**Locating a wanted mean nearest-neighbour distance among crystals of two elements**

One candidate at a time, SevenNet-0 calculations in SevenNet 0.13.0 give the mean nearest-neighbour distance of 11 crystals of two elements, with the aim of reaching 1.954 Å within 0.020 Å. The candidates are listed below together with their known mean atomic masses.

| candidate | structure | mean atomic mass (u) |
|---|---|---|
| In2O3 | P-4m2 | 55.53 |
| GaMo3 | Pm-3n | 89.39 |
| AlCu3 | Cu3Au type | 54.41 |
| AgPt | R-3m | 151.48 |
| BaSi2 | P4_332 | 64.50 |
| In2Co | I4/mmm | 96.19 |
| Ge3N4 | Fd-3m | 39.13 |
| TiTe | NiAs type | 87.73 |
| W2B | I4/mcm | 126.16 |
| V3Sn | P6_3/mmc | 67.88 |
| NbW | Cmmm | 138.37 |

Earlier results for crystals of two elements show that those with a higher mean atomic mass mostly have a larger mean nearest-neighbour distance. This guides the choice of the next candidate. The search starts with NbW, which gives a mean nearest-neighbour distance of 2.812 Å. The result lies above the target. The next candidate therefore has a lower mean atomic mass: AlCu3, at 54.41 u, which gives 2.602 Å. With the value too high, a candidate with a lower mean atomic mass follows. Ge3N4, whose mean atomic mass is 39.13 u, gives 1.946 Å. This crystal is the one that was looked for, and the search ends after three runs.